### Which of the lead-doped crystals that contain sulfur has the desired substitution energy?

Out of 9 lead-doped crystals that contain sulfur, we look for a crystal whose substitution energy comes to 1.538 eV, allowing 0.080 eV. Its substitution energy is computed candidate by candidate with PET-OMAD-S in UPET. Each candidate's distance to the site's neighbours is available from earlier calculations, and the table that follows sets these values side by side.

```
candidate	crystal structure	defect	mean distance to neighbours (Å)
TlBiSeS	R3m	Pb-doped, cell of 28 atoms	3.052
Ta2Ag2Te3S3	Amm2	Pb-doped, cell of 30 atoms	2.779
Ti2SeS	Imm2	Pb-doped, cell of 32 atoms	2.741
GaCuS2	I-42d	Pb-doped, cell of 32 atoms	2.725
Sb4Te3S3	P1	Pb-doped, cell of 30 atoms	3.052
Al3S4	Fd-3m	Pb-doped, cell of 28 atoms	2.768
In3Bi3S8	R-3m	Pb-doped, cell of 28 atoms	2.921
PdSbS	P2_13	Pb-doped, cell of 24 atoms	2.699
CuInS2	P-4m2	Pb-doped, cell of 32 atoms	2.737
```

Earlier results for lead-doped crystals that contain sulfur show that those with a larger distance to the site's neighbours mostly have a lower substitution energy. This trend guides the choice of which candidate to try next. Taking Pb-doped In3Bi3S8 first, we obtain −0.136 eV. The result falls short of the target. We therefore choose Pb-doped Al3S4, with its smaller distance to the site's neighbours of 2.768 Å, and the calculation gives 1.514 eV. This is within the tolerance around the target of 1.538 eV, so the crystal sought has been found.